At which share of Al replaced by Ga does the formation energy of Al2O3 (C2/m) reach -1.79 eV/atom, within 0.06 eV/atom? We answer this with calculations using revPBE+D3 in SIESTA 5.4.2. The runs are limited to 0, 25, 50, 75 and 100 %.

The first setting tried is 0 %. It yields -2.97 eV/atom. The first run used the setting at one end of the range, and its result was too low. Only settings on one side of it are left. The next run uses 25 %. It gives -2.68 eV/atom. The step went in the right direction. It was not large enough. At 75 % we get -2.11 eV/atom. The last step went the right way but not far enough. So we go further, to 100 %. It gives -1.82 eV/atom. The result agrees with -1.79 eV/atom within the tolerance. The search ends after four runs.